Which of 11 crystals of space group Amm2 has a minimum direct gap of 2.060 eV, within 0.100 eV? We calculate the minimum direct gap with PBE in the unnamed code, one candidate at a time.

Here is the formation energy for each candidate, as found in earlier calculations.

```
candidate   formation energy (eV/atom)
MgZnSi4O10                       −2.37
Cs5LiS6                          −0.88
SrHf2SnO6                        −2.87
Zr3TiO8                          −3.24
Hf3TiO8                          −3.26
K5LiS6                           −0.89
Mg2ZnGeO4                        −1.76
Ta2NbAsO10                       −2.29
MgSiSnO5                         −2.12
KLiAu2S2                         −0.67
MgZr4ZnO10                       −3.04
```

Among crystals of space group Amm2, earlier results show that the minimum direct gap is mostly smaller when the formation energy is higher. This guides our choice of candidate.

1. First up is MgZr4ZnO10, for which we obtain 4.413 eV.
2. Too high. The next candidate should have a higher formation energy, so we take KLiAu2S2, at −0.67 eV/atom, and get 2.125 eV.

This crystal matches the target closely enough, and the search is complete.